Goal: find, among 13 crystals that contain antimony, a crystal whose Young's modulus is 33.4 GPa give or take 2.0 GPa. Method: MACE-MPA-0, code: MACE, one crystal per run. For each candidate, the mean nearest-neighbour distance is known from earlier calculations and is given in the following table.

<table>
<tr><th>candidate</th><th>structure</th><th>mean nearest-neighbour distance (Å)</th></tr>
<tr><td>Al2GaIn3Sb6</td><td>P31m</td><td>2.7272</td></tr>
<tr><td>Al2B2SbP3</td><td>Fmm2</td><td>2.1455</td></tr>
<tr><td>AlIn2Sb3</td><td>I-4m2</td><td>2.7769</td></tr>
<tr><td>Cu6Ag6Sn3Sb</td><td>Pmm2</td><td>2.7875</td></tr>
<tr><td>In3SbN2</td><td>Imm2</td><td>2.3155</td></tr>
<tr><td>Al2Ga3SbP4</td><td>R3m</td><td>2.3967</td></tr>
<tr><td>EuCd2SbAs</td><td>P-3m1</td><td>2.8984</td></tr>
<tr><td>Bi2SbTe2S</td><td>P-3m1</td><td>3.0616</td></tr>
<tr><td>SrCaSb</td><td>I4/mmm</td><td>3.3820</td></tr>
<tr><td>AlIn3Sb3N</td><td>P3m1</td><td>2.5538</td></tr>
<tr><td>AlIn3SbN3</td><td>R3m</td><td>2.1211</td></tr>
<tr><td>In3Pd8Sb</td><td>P-6m2</td><td>2.7182</td></tr>
<tr><td>AlBSbAs</td><td>Pmm2</td><td>2.2578</td></tr>
</table>

For crystals that contain antimony, earlier results show a Young's modulus that is mostly lower where the mean nearest-neighbour distance is larger. We let this guide which candidate to try.

1. First up is In3SbN2, with a result of 63.6 GPa.
2. The result is above the target. We move to a larger mean nearest-neighbour distance and pick Cu6Ag6Sn3Sb (2.7875 Å), which gives 50.9 GPa.
3. Too high. The next candidate is Bi2SbTe2S, with a larger mean nearest-neighbour distance of 3.0616 Å, and it gives 32.5 GPa.

That is within the tolerance, so this is the crystal we were looking for.